Among 12 crystals that contain aluminium, one with a band gap of 4.212 eV is wanted, to within 0.200 eV. The band gap is obtained for each candidate in turn with r2SCAN, using VASP 6.6.1. Before these calculations, the crystal structures were relaxed with PBEsol.

The search is guided by the mean atomic mass, known for all candidates and given below.

```
candidate   structure  mean atomic mass (u)
AlIn2Sb2As       Imm2                 95.84
KAlMo2O8        P-3m1                 32.16
Al7InP8           R3m                 34.47
Al4CoIr          Cmmm                 59.85
YAlO3          I4/mcm                 32.78
AlIn2P3         I-4m2                 58.26
Sc2AlGa3N6         Cm                 34.18
Al3NiPt          P3m1                 66.94
ScAl7N8            Cm                 21.62
Al3Ni2          P-3m1                 39.67
Al4Cu            Ccce                 34.29
AlCuRh2        P4/mmm                 74.09
```

For crystals that contain aluminium, previous results indicate that the mean atomic mass and the band gap tend to move in opposite directions, a higher mean atomic mass mostly accompanying a smaller band gap. The next candidate is chosen with this in mind. The search starts with AlCuRh2, which gives 0.000 eV. Too low, so the search moves to a lower mean atomic mass. ScAl7N8, at 21.62 u, yields 4.644 eV. On a straight line through the two latest results, the target corresponds to a mean atomic mass of about 26.50 u. Among the remaining candidates KAlMo2O8 is nearest, with 32.16 u. Its value is 4.322 eV. The search therefore ends here, after three runs, with this crystal as the answer.